Which strain along [100] under uniaxial stress brings MgZn2Te3 (Cm) to the set minimum direct gap

For MgZn2Te3 (Cm), the strain along [100] under uniaxial stress is varied until the minimum direct gap is 1.238 eV within 0.005 eV. Each run is a PBEsol+D3(BJ) calculation in GPAW. Structures were relaxed beforehand with r2SCAN. Possible settings: 0, +1, +2 and +3 % only.

Starting at +1 %: 1.212 eV.

Too low. With one point the direction is unknown, so the next run is at +3 %, giving 1.148 eV.

Following a straight line through the last two runs, about +0.2 % should hit the target. At 0 %, the nearest setting available, the result is 1.240 eV.

The search ends with this run, as the result lies within the tolerance.